# Searching crystals that contain aluminium for a wanted band gap

Among 9 crystals that contain aluminium, we looked for one with a band gap of 0.848 eV, within 0.050 eV. The band gap was calculated with PBE+D3 in Quantum ESPRESSO 7.5, candidate by candidate. A prior relaxation with LDA supplied the crystal structures.

The mean atomic mass was already known for every candidate. It is listed below.

```
candidate    structure  mean atomic mass (u)
Al3Ga3As5P        P3m1                  58.0
Al2InAs3          P3m1                  65.6
Al3In3As5P        P3m1                  69.2
AlIn4As2P3          Cm                  72.9
Al3Sb3As5P        P3m1                  71.0
Al2InP3           P3m1                  43.6
AlIn4Sb2P3          Cm                  82.3
AlIn4SbAsP3         Pm                  77.6
AlB5N6              Cm                  13.8
```

We relied on a trend seen in crystals that contain aluminium. Where the mean atomic mass was higher, the band gap was mostly smaller. The next candidate was picked on that basis.

A first calculation on AlB5N6 gave a band gap of 4.609 eV.

This was too high. We picked AlIn4As2P3, with a higher mean atomic mass of 72.9 u. The result was 0.563 eV.

A linear estimate placed the target at a mean atomic mass of about 68.7 u. Among the remaining crystals, Al3In3As5P was closest at 69.2 u. It came out at 0.651 eV.

This was too low. We picked Al2InAs3, with a lower mean atomic mass of 65.6 u. The result was 0.981 eV.

The target window for mean atomic mass was set at 65.6 u to 69.2 u. It followed from the earlier results and the rule that guided the search. No candidate left untried had a mean atomic mass inside it. The nearest value was Al2InAs3's, 0.981 eV. The search ended there.